Which pressure brings the band gap of LiCrS2 (C2/m) to 0.657 eV, give or take 0.010 eV? The calculations below, done with PBEsol in VASP, settle it. Keep in mind that calculations could only be done for 0, 1.5, 3 and 6 GPa.

At 0 GPa, the first calculation comes out at 0.809 eV. With the first run at the end of the range already too high, the search could only move one way. Running 1.5 GPa gave 0.734 eV. Drawing a straight line through the last two points puts the target near 3.0 GPa. At 3 GPa, the closest setting available, the result is 0.662 eV. Close enough: the result is within tolerance, and three runs were needed in total.